The aim is to identify, from 16 films with (110) faces, a crystal whose ionisation energy equals 7.0 eV with a tolerance of 0.1 eV. Candidates are calculated one after another with HSE06@PBE in GPAW 26.7.0. Structural relaxation was carried out beforehand at the PBE level. Previously computed values of the band gap are collected for all candidates in the following table.

| candidate | crystal structure | film | band gap (eV) |
|---|---|---|---|
| HfSnS4(110) | Imma | 7.8 Å | 1.71 |
| HfO2(110) | I4_1/amd | 7.1 Å | 5.01 |
| CsAu(110) | CsCl type | 6.2 Å | 2.07 |
| Pb2SeS(110) | P4mm | 12.3 Å | 1.67 |
| AlP(110) | zinc blende | 7.8 Å | 2.18 |
| Ge2N2O(110) | Imm2 | 8.8 Å | 2.90 |
| GaAs(110) | – | 10 Å, As at the surface | 1.43 |
| BAs(110) | zinc blende | 20.4 Å | 1.07 |
| AlSb(110) | zinc blende | 15.4 Å | 1.18 |
| NbNO(110) | I4_1md | 8.4 Å | 3.12 |
| LiGaS2(110) | I-42d | 10.0 Å | 3.82 |
| GaP(110) | – | 12 Å, P at the surface | 1.86 |
| SiS2(110) | I-42d | 8.0 Å | 3.47 |
| ZnTe(110) | zinc blende | 17.5 Å | 2.20 |
| LiZnP(110) | – | 14 Å, Li at the surface | 1.87 |
| LiAgF2(110) | I-42d | 5.5 Å | 4.00 |

Earlier results for films with (110) faces indicate that those with a larger band gap mostly also have a higher ionisation energy, and this trend guides the choice of candidates.

The first candidate, CsAu(110), gives an ionisation energy of 3.9 eV.

Since the result lies below the target, the next candidate should have a larger band gap. The choice is HfO2(110) (5.01 eV), giving 7.2 eV.

As this exceeds the target, a crystal with a smaller band gap is chosen next: LiAgF2(110), with 4.00 eV, which gives 7.7 eV.

LiAgF2(110) does not follow the expected trend, as its result lies further from the target. Evidently the band gap is not decisive on its own, and further candidates are calculated. With the value too high, a smaller band gap is sought, and NbNO(110) (3.12 eV) is selected. It returns 7.0 eV.

This crystal therefore meets the criterion of 7.0 eV, and the search concludes after four runs.